This section finds, by PET-OMAD-S calculations in UPET, the biaxial strain in the (001) plane at which the volume per atom of CsF (rock salt) comes within 0.050 Å³ of 25.914 Å³. Calculations are available only at -3, -2, -1 and 0 %.

The first run, at 0 %, gives 26.275 Å³.

It is known that stretching a crystal usually gives it more volume. As the value so far is too high, the search continued with -2 %. The result was 25.563 Å³.

A straight line through the last two runs reaches the target at about -1.0 %. The nearest available setting is -1 %, which gives 25.921 Å³.

This satisfies the tolerance for the target value 25.914 Å³, and the search ends after three runs.